The question is this. At what biaxial strain in the (110) plane does the Drude plasma energy of Al2Pt (antifluorite) reach 7.696 eV, within 0.020 eV? We answer it with PBEsol calculations in the unnamed code. Bear in mind that the runs are limited to 0, +1.5, +3 and +4.5 %.

At 0 %, the starting point, the value is 7.999 eV.

Starting at an extreme setting gave a value that was too high. Only one direction is now open. The next run uses +1.5 % and returns 7.963 eV.

Right direction, too small a step. The next run is at +3 %, further on, and gives 7.845 eV.

A linear estimate from the last two points puts the target near +4.9 %. We run at +4.5 %, the closest setting on offer, and get 7.690 eV.

That is close enough to 7.696 eV. The search stops after four runs.